**Choosing one of the crystals of space group P1 by its band gap**

Among 10 crystals of space group P1, I searched for the one whose band gap is 2.3 eV, with a tolerance of 0.1 eV. I calculated the band gap for each candidate in turn using PBE in VASP.

I started from earlier calculations of the volume per atom, which I collected for all candidates in this table:

| candidate | volume per atom (Å³) |
|---|---|
| Mg3In3SiGe | 23.53 |
| Pb4AsTe2Br | 33.78 |
| Ca4Zr4S7O5 | 19.87 |
| Y4Sc2AlInN8 | 13.27 |
| TaNb2VO10 | 13.80 |
| ZrZn4SiGeSnN8 | 12.50 |
| Li2Ga2SiGe3O12 | 11.31 |
| TlAgTeS | 31.11 |
| CaZnCd2O4 | 15.97 |
| GeSnSb4Te8 | 34.97 |

For crystals of space group P1, earlier results suggest that the band gap is mostly smaller when the volume per atom is larger. I used this rule to pick candidates.

My first calculation was for TlAgTeS, with a result of 0.0 eV. Because the result was too low, I looked for a smaller volume per atom and chose ZrZn4SiGeSnN8 at 12.50 Å³. I got 1.6 eV. To bring the result up, I went to Li2Ga2SiGe3O12, which has a smaller volume per atom (11.31 Å³). Its result was 3.1 eV. In the end, the search gave no crystal in the range I needed. My results and the search rule placed the wanted volume per atom between 11.31 Å³ and 12.50 Å³, and none of the candidates still open to me has a value there. The nearest result I obtained belongs to ZrZn4SiGeSnN8, with 1.6 eV.